This workflow searches 12 crystals that contain phosphorus for one whose maximum atomic spin moment equals 0.447 μB to within 0.100 μB, calculating candidates one after another with PBEsol in GPAW. The following table gives the mean nearest-neighbour distance of the candidates, taken from calculations made earlier.

```
candidate   structure  mean nearest-neighbour distance (Å)
TiP          P6_3/mmc                               2.4402
Fe2PBr           R-3m                               2.3302
BaCoPF         P4/nmm                               2.4035
Fe5B2P         I4/mcm                               2.0810
CsMnP          P4/nmm                               2.6517
LaCo2P2        I4/mmm                               2.3775
BaFe2P2Cl2       C2/m                               2.3225
FePO3             R3m                               1.7166
Mn2FeP6C6       P-31m                               1.7139
Li2Fe2SbP        P4mm                               2.4195
FeCo4W3P4          Pm                               2.2380
Na3MnPCO7      P2_1/m                               1.6950
```

Among crystals that contain phosphorus, earlier results show that those with a larger mean nearest-neighbour distance mostly have a smaller maximum atomic spin moment. This guides the choice of the next candidate.

The search starts with BaFe2P2Cl2, and the calculation gives 1.329 μB. This is too high, so the next candidate should have a larger mean nearest-neighbour distance. The choice is TiP, whose mean nearest-neighbour distance is 2.4402 Å, and it gives 0.126 μB. Drawing a straight line through the two most recent results places the target near a mean nearest-neighbour distance of 2.4088 Å. The nearest remaining crystal is BaCoPF, at 2.4035 Å, which yields 0.487 μB. This crystal satisfies the target within the tolerance, which ends the search after three runs.